Target band gap: a search through films that contain yttrium

Of 9 films that contain yttrium, one was sought with a band gap of 4.20 eV, within 0.20 eV. The band gap was calculated candidate by candidate, using PBEsol in VASP.

The table below records the mean nearest-neighbour distance of the candidates, taken from earlier calculations.

| candidate | crystal structure | film | mean nearest-neighbour distance (Å) |
|---|---|---|---|
| YZnPt(110) | I4mm | 7.5 Å | 2.72 |
| LaYO3(11-20) | P3m1 | 7.6 Å | 2.21 |
| YTaO4(010) | P2/c | 16.3 Å | 1.97 |
| Ba2YNbO6(110) | – | 9 Å, O at the surface | 2.14 |
| Y3Mg3AlTl2(10-10) | – | 13 Å, Al at the surface | 2.94 |
| Y2AlInN4(11-20) | P3m1 | 7.2 Å | 2.03 |
| Y2Si2O7(110) | C2/m | 16.1 Å | 1.74 |
| Y2HfO5(001) | Cmcm | 16.1 Å | 2.09 |
| LuYO3(11-20) | P3m1 | 3.6 Å | 2.07 |

Guide for the choice: in earlier results for films that contain yttrium, those with a larger mean nearest-neighbour distance mostly had a smaller band gap.

1. Run 1 was on LaYO3(11-20). The band gap came to 2.94 eV.
2. To bring the value up toward the target, a smaller mean nearest-neighbour distance was tried: YTaO4(010), at 1.97 Å, which gave 4.07 eV.

The value fell within the tolerance, so the search ended with this crystal.